Which of 10 crystals that contain aluminium has a minimum direct gap of 2.48 eV, within 0.10 eV? Candidates are calculated one by one with PBEsol in the unnamed plane-wave code.

Mean nearest-neighbour distance of the candidates, from earlier calculations:

```
candidate    structure  mean nearest-neighbour distance (Å)
Al5As4P           Imm2                                2.423
InAlSb2         Pmn2_1                                2.697
Al4GaSb5           R3m                                2.660
AlGa2N3         P6_3mc                                1.919
Al5SbAs4          Imm2                                2.476
AlIn4As3P2       I-4m2                                2.537
Al2GaB2N5          R3m                                1.696
TaAlO4            Pnc2                                1.891
Al2TeSeS            Cc                                2.372
Al3AuAs2Se2      P-4m2                                2.459
```

Earlier results for crystals that contain aluminium show that a larger mean nearest-neighbour distance mostly comes with a smaller minimum direct gap. This guides the choice of candidate.

Starting point InAlSb2, result 0.45 eV.

This lies below the target. A crystal with a smaller mean nearest-neighbour distance is tried next: Al2TeSeS, at 2.372 Å. The result is 2.50 eV.

Al2TeSeS gives 2.50 eV. Target met after two runs.